# ZrHfCl8 (P2): finding the right pressure for a target lattice parameter b

Take ZrHfCl8 (P2). Which pressure gives it a lattice parameter b of 6.6913 Å, to within 0.0400 Å? We'll find out by running MACE-MPA-0+D3(BJ) in MACE. Runs are possible at 0, 2, 4 and 8 GPa. That's the full list.

The first run is at 0 GPa, and it gives 7.4608 Å. Our value is too high. Because pressure usually shortens the lattice parameters, the next step is 2 GPa. It gives 7.1523 Å. Put a straight line through those two points. The target sits at roughly 5.0 GPa. We run 4 GPa, the nearest setting, and get 6.9435 Å. Draw a straight line through the last two runs. It hits the target at about 6.4 GPa. The nearest setting we can use is 8 GPa. There we get 6.6777 Å. That is within the tolerance. We stop here.

To sum up, here are all the runs in the order we made them.

| pressure (GPa) | b (Å) |
|---|---|
| 0 | 7.4608 |
| 2 | 7.1523 |
| 4 | 6.9435 |
| 8 | 6.6777 |